To find the biaxial strain in the (100) plane that gives LaAgSb2 (P4/nmm) a density of 7.37 g/cm³ (within 0.02 g/cm³), I ran VASP 6.6.1 with r2SCAN at several settings. We can only run it at -2.4, -1.2, 0, +1.2 and +2.4 %.

The starting point was 0 %, which gave 7.59 g/cm³.

We are too high at this point. It is known that stretching a crystal usually lowers its density. That points to +2.4 %, which gives 7.37 g/cm³. This lies within the tolerance of the target. The search took two runs.